Control of the band gap of MgGeN2 (Pna2_1) by the share of Ge replaced by Si

The task is to find the share of Ge replaced by Si at which MgGeN2 (Pna2_1) has a band gap of 4.28 eV, within 0.07 eV, using PBEsol in Quantum ESPRESSO. Before these calculations, the structures had been relaxed with LDA. Calculations are available only at the following settings: 0, 25, 50, 75 and 100 %.

Starting at 0 %, the value comes out as 2.94 eV. A value that is too low at an extreme setting leaves one direction open. The search moves to 50 %, which gives 3.60 eV. The change was in the right direction but too small. Going on to 100 % gives 4.25 eV. This is within the tolerance, which ends the search after three runs.